Search over biaxial strain in the (0001) plane for the target mean nearest-neighbour distance of SiGe2Sn (R3m)

At which biaxial strain in the (0001) plane does the mean nearest-neighbour distance of SiGe2Sn (R3m) come to 2.502 Å, within 0.001 Å? Calculations with GFN1-xTB in tblite answer this. The accessible settings are limited to -0.8, 0, +0.8 and +1.6 %.

Starting at 0 %, the calculation gives 2.507 Å.

Stretching a crystal usually moves its atoms apart. With the value too high, this points to -0.8 % as the next setting. Result: 2.502 Å.

This satisfies the tolerance, so no further runs are needed. Total: two runs.